Finding a crystal among films that contain copper that has the wanted net spin moment per atom

Which of these 8 films that contain copper has a net spin moment per atom of 0.09 μB, within 0.02 μB? The net spin moment per atom is calculated with LDA in VASP 6.6.1, one candidate at a time. All geometries were relaxed with PBEsol first, and the values here were calculated on those. From earlier calculations, the candidates have the following values of density of states near the Fermi level:

```
candidate,crystal structure,film,DOS within 0.2 eV of the Fermi level (states/eV per atom)
Al2CoCu(110),P4/mmm,8.1 Å,0.563
AlCoCuW(110),P4mm,7.9 Å,0.875
AlCoCu(110),half-Heusler,9.7 Å,0.821
CoCuAg2(110),P4mm,7.7 Å,0.857
CoCu2(001),I4/mmm,22.0 Å,0.920
NiCu(110),P4/mmm,3.5 Å,1.853
CoCu(11-20),R-3m,8.6 Å,1.121
Ni3Cu2O5(001),–,"10 Å, Cu at the surface",0.736
```

Since earlier results for films that contain copper show a higher density of states near the Fermi level mostly going with a larger net spin moment per atom, the search follows that pattern when choosing candidates. First up is Al2CoCu(110). Its net spin moment per atom comes out at 0.00 μB. The result is below the target, so the next candidate should have a higher density of states near the Fermi level. Ni3Cu2O5(001), with 0.736 states/eV per atom, comes out at 0.09 μB. This is the crystal the search was after, found after two runs.